### Matching a desired minimum direct gap within crystals that contain magnesium

From a pool of 12 crystals that contain magnesium, one candidate at a time is calculated with PBEsol in VASP, with the goal of finding a minimum direct gap of 1.509 eV to within 0.100 eV. For each candidate, the volume per atom is already available from earlier calculations and is reported below.

```
candidate,volume per atom (Å³)
MgZn6CdO8 (Cm),12.35
BaLi2MgP2O8 (P-3m1),11.81
MgBeCd2Se4 (Pmm2),24.48
CsMgAgSe2 (P-4m2),30.32
MgH2 (Pa-3),9.07
Mg2HfTiO6 (R3),10.76
Sr2MgWO6 (I4/m),12.30
MgCd5Te4Se2 (P3m1),32.02
Mg3ZnS4 (Cmmm),16.99
MgCu2SiSe4 (Pmn2_1),21.64
SrMgC4 (Cmmm),16.68
MgZn3Se2S2 (Cm),21.61
```

Previous results for crystals that contain magnesium reveal an inverse correlation: those with a larger volume per atom mostly exhibit a smaller minimum direct gap. This informs the order of evaluation.

The search starts with SrMgC4, yielding 2.541 eV.

The result is above the target, so MgCu2SiSe4, with a larger volume per atom of 21.64 Å³, is calculated next and gives 0.873 eV.

From a linear estimate through the last two points, the target should lie at a volume per atom of approximately 19.75 Å³. We therefore calculate MgZn3Se2S2 (21.61 Å³), the nearest remaining candidate, obtaining 1.514 eV.

As this matches the target within the tolerance, the crystal sought has been found and the search terminates.